We seek the share of Ti replaced by Hf that brings the lattice parameter c of Ti3VO8 (C2/m) to 4.71 Å, within 0.01 Å, using PBEsol calculations in the unnamed code. Restriction: the setting is limited to 0, 33.3, 66.7 and 100 %.

First run, at 33.3 %: 4.64 Å.

The value is too low. One run does not give the direction, so a second run follows at 0 %: 4.58 Å.

A straight line through the last two runs reaches the target at about 72 %. The nearest available setting is 66.7 %, which gives 4.71 Å.

The result lies within the tolerance around the target 4.71 Å. The search stops after three runs.